Worked exercise: from a list of 15 films that contain barium, identify one with an ionisation energy of 7.991 eV, give or take 0.200 eV. The calculations use HSE06 in the unnamed code and are done one by one. From earlier calculations, the mean nearest-neighbour distance of each candidate is already known, as listed below.

```json
[
  {"candidate": "BaMoO4(001)", "crystal structure": "I4_1/a", "film": "12.6 Å", "mean nearest-neighbour distance (Å)": 1.92},
  {"candidate": "BaMgF4(010)", "crystal structure": "Cmc2_1", "film": "21.9 Å", "mean nearest-neighbour distance (Å)": 2.08},
  {"candidate": "Ba3Lu2O6(101)", "crystal structure": "I4/mmm", "film": "4.2 Å", "mean nearest-neighbour distance (Å)": 2.23},
  {"candidate": "Ba2SrS3(100)", "crystal structure": "Immm", "film": "11.0 Å", "mean nearest-neighbour distance (Å)": 3.01},
  {"candidate": "BaAgSeF(100)", "crystal structure": "P4/nmm", "film": "4.3 Å", "mean nearest-neighbour distance (Å)": 2.58},
  {"candidate": "BaMg2As2(11-20)", "crystal structure": "P-3m1", "film": "13.4 Å", "mean nearest-neighbour distance (Å)": 2.78},
  {"candidate": "Ba2ZnAsN(010)", "crystal structure": "P2_1/m", "film": "8.3 Å", "mean nearest-neighbour distance (Å)": 2.24},
  {"candidate": "Ba4P2O(110)", "crystal structure": "Cmce", "film": "9.7 Å", "mean nearest-neighbour distance (Å)": 2.78},
  {"candidate": "BaY2NiO5(100)", "crystal structure": "Immm", "film": "5.6 Å", "mean nearest-neighbour distance (Å)": 2.16},
  {"candidate": "BaAgP(11-20)", "crystal structure": "P6_3/mmc", "film": "8.9 Å", "mean nearest-neighbour distance (Å)": 2.73},
  {"candidate": "Ba2ZrO4(100)", "crystal structure": "I4/mmm", "film": "8.3 Å", "mean nearest-neighbour distance (Å)": 2.22},
  {"candidate": "Ba2MgAs2(100)", "crystal structure": "Cmc2_1", "film": "6.8 Å", "mean nearest-neighbour distance (Å)": 2.85},
  {"candidate": "Ba3ZnN2O(110)", "crystal structure": "P4/mmm", "film": "14.4 Å", "mean nearest-neighbour distance (Å)": 2.27},
  {"candidate": "Ba3MoO6(010)", "crystal structure": "C2/m", "film": "6.0 Å", "mean nearest-neighbour distance (Å)": 2.10},
  {"candidate": "BaTiS4(001)", "crystal structure": "C2/c", "film": "5.6 Å", "mean nearest-neighbour distance (Å)": 2.30}
]
```

Earlier results for films that contain barium show that those with a larger mean nearest-neighbour distance mostly have a lower ionisation energy. We use this to guide the choice. We begin with Ba3MoO6(010), and its ionisation energy is found to be 5.071 eV. That is too low, so we turn to a crystal with a smaller mean nearest-neighbour distance: BaMoO4(001), whose mean nearest-neighbour distance is 1.92 Å. It gives 7.979 eV. This crystal is therefore the one we wanted, found after two runs.